## A search by band gap among crystals of space group R3 that contain oxygen

This search goes through 11 crystals of space group R3 that contain oxygen to find a band gap of 3.6 eV, within 0.2 eV. We calculate the band gap with PBE in CP2K for one crystal at a time.

Earlier calculations give the formation energy of each candidate, as the following table lists.

| candidate | formation energy (eV/atom) |
|---|---|
| GaBi3O6 | −1.101 |
| Y3ScO6 | −3.522 |
| CoSbO3 | −0.888 |
| ZnHgSn2O6 | −1.115 |
| Mg2ZrGeO6 | −2.503 |
| Cr2InBiO6 | −1.584 |
| Na3NbH6O7 | −1.607 |
| AlRuBi2O6 | −1.321 |
| AlInO3 | −2.139 |
| Mg2ZrSiO6 | −2.817 |
| AlGaBi2O6 | −1.637 |

Earlier results for crystals of space group R3 that contain oxygen guide the search. In these crystals, the band gap is mostly smaller when the formation energy is higher.

The search starts with CoSbO3, whose band gap comes out as 0.0 eV.

This is too low, so the next candidate has a lower formation energy: Mg2ZrGeO6, with −2.503 eV/atom. It gives 3.6 eV.

This value meets the target of 3.6 eV, so the search has found its crystal.